### Finding a target band gap among crystals of space group R-3m

A band gap of 0.638 eV, within 0.050 eV, is looked for among 12 crystals of space group R-3m. Candidates are calculated singly with LDA in FLEUR. The calculations were done on structures that had previously been relaxed with HSE06+D3.

The candidates are listed with their known mean atomic mass.

```
candidate	mean atomic mass (u)
GaSe	74.35
GaTe	98.66
MgCl2	31.74
PdPt3S8	79.01
Bi2Te2Se	150.43
GaS	50.89
La2Te2S	113.02
Bi2Te3	160.15
Sb2TeSe2	105.81
P2Te2Se	79.22
As2Te2S	87.42
Bi2Te2S	141.04
```

Previous calculations on crystals of space group R-3m mostly show a smaller band gap for those with a higher mean atomic mass. The search was guided accordingly.

1. First, Bi2Te2Se is tried, giving 0.158 eV.
2. Too low a value is found, so the search moves to a lower mean atomic mass. For Bi2Te2S, with 141.04 u, 0.232 eV is obtained.
3. Following a straight line through the last two results, a mean atomic mass of about 89.52 u should fit. As2Te2S, with 87.42 u, is the nearest remaining and gives 0.496 eV.
4. The linear estimate from the last two results is a mean atomic mass of about 58.58 u. The remaining candidate nearest to that is GaS, at 50.89 u, and it gave 1.416 eV.
5. Fitting a straight line to the last two results gives a mean atomic mass of about 81.78 u. So P2Te2Se is next, at 79.22 u. Its result is 0.203 eV.
6. The linear estimate from the last two results is a mean atomic mass of about 69.06 u. The remaining candidate nearest to that is GaSe, at 74.35 u, and it gave 0.646 eV.

The search is complete at this point. The crystal sought is this one, found after six runs.